### Matching a required formation energy within crystals that contain magnesium

This search targets a formation energy of -1.6769 eV/atom, within 0.1000 eV/atom, among 11 crystals that contain magnesium. Each candidate is calculated separately with r2SCAN in VASP.

Earlier calculations give the mean nearest-neighbour distance of each candidate:

```
candidate      structure  mean nearest-neighbour distance (Å)
MgZnTe2              R3m                                 2.70
MgCd7Si4           P-43m                                 2.76
Mg7CdO8             P3m1                                 1.98
Mg5SeS4             Imm2                                 2.46
Mg2Sc3AlO8          R-3m                                 1.99
MgHg3O4               Pm                                 2.11
SrMg3           P6_3/mmc                                 3.28
MgCdHg8Se10         P3m1                                 2.66
Mg3AlSi8            R-3m                                 2.51
SrMgTe2             R-3m                                 3.10
MgZn2CdTe2Se2       Cmm2                                 2.57
```

Earlier results for crystals that contain magnesium show that a larger mean nearest-neighbour distance mostly goes with a higher formation energy, which guides the choice of candidates.

For SrMg3, the first candidate, the formation energy comes out as -0.0015 eV/atom.

This is too high, so a crystal with a smaller mean nearest-neighbour distance follows: MgZnTe2, with 2.70 Å. It gives -0.7909 eV/atom.

A straight line through the last two results puts the target at a mean nearest-neighbour distance of about 2.05 Å. Of the remaining candidates, Mg2Sc3AlO8 comes nearest (1.99 Å) and gives -3.4884 eV/atom.

A linear estimate from the last two results places the target near a mean nearest-neighbour distance of 2.47 Å. The closest remaining candidate, Mg5SeS4 at 2.46 Å, yields -1.6134 eV/atom.

After four runs, this crystal is identified as the one sought.